We searched among 14 crystals that contain germanium for one with a longitudinal speed of sound of 4.746 km/s, within 0.200 km/s, calculating the longitudinal speed of sound with MACE-MPA-0 in MACE for one candidate at a time.

The table below lists the volume per atom of each candidate, as known from earlier calculations.

\begin{tabular}{lr}
\hline
candidate & volume per atom (Å³) \\
\hline
GeTe (rock salt) & 27.12 \\
Zr4Si5Ge3 (Cm) & 17.19 \\
Mo3SiGe5 (C2) & 15.09 \\
Ni4Si3Ge (Pm) & 12.47 \\
Li4GeO4 (P-1) & 10.32 \\
LaGaGe (P-6m2) & 23.45 \\
NbW2Si5Ge (Cm) & 14.09 \\
CdCo6Ge6 (P6/mmm) & 13.43 \\
ZrGeO4 (Pmmm) & 11.66 \\
CoNi2Si4Ge2 (Imm2) & 14.05 \\
Ge2SeS (R-3m) & 21.44 \\
GeSnPb2Se4 (P4/mmm) & 27.93 \\
NbCoGe (half-Heusler) & 15.75 \\
GeSnTeS (R3m) & 27.43 \\
\hline
\end{tabular}

Earlier results for crystals that contain germanium link a larger volume per atom to a lower longitudinal speed of sound in most cases, and this tendency served as a guide in choosing among them.

The first candidate, GeTe, gives a longitudinal speed of sound of 3.877 km/s. As the value lies below the target, the search continued with LaGaGe, which has a smaller volume per atom of 23.45 Å³ and gives 4.335 km/s. Going by a linear estimate through the last two results, the target lies at a volume per atom near 20.16 Å³. Among the remaining crystals, Ge2SeS is closest with 21.44 Å³, and it gives 4.680 km/s. This candidate is accordingly the crystal in question, which brought the search to an end.